Setting the in-plane stress of SiSnC2 (P-4m2) through the biaxial strain in the (110) plane

At which biaxial strain in the (110) plane does the in-plane stress of SiSnC2 (P-4m2) come to 6.60 GPa, within 0.80 GPa? I answered this with calculations using PBEsol in VASP 6.6.1. Only -3, -1.5, +1.5 and +3 % can be used as settings.

The first run, at +1.5 %, gives 4.32 GPa.

The value so far is too low. Since more stretching needs more tensile stress, I moved to +3 %, which gave 8.21 GPa.

The neighbouring settings +1.5 % and +3 % give results on either side of the target of 6.60 GPa, and no setting between them is available. Neither result lies within the tolerance. The closest is +3 %, with 8.21 GPa, and a straight line through both results meets the target near +2.4 %.